Thickness of a hydrogen-capped film with (110) faces required for a target minimum direct gap in SiGe (zinc blende)

The question addressed is at which thickness of a hydrogen-capped film with (110) faces the minimum direct gap of SiGe (zinc blende) comes to 1.9 eV, within 0.1 eV. It is answered with GLLB-SC calculations in GPAW. The crystal structures had been relaxed beforehand with r2SCAN. No settings other than 3.9, 7.8, 11.7 and 15.7 Å can be used for runs.

The search is started at 15.7 Å, where 1.4 eV is obtained. 7.8 Å was chosen next and gave 1.9 eV. It was selected because the first run, made at an extreme setting, gave a value that was too low, which leaves only the settings on one side. This is within the tolerance, and the search ends after two runs.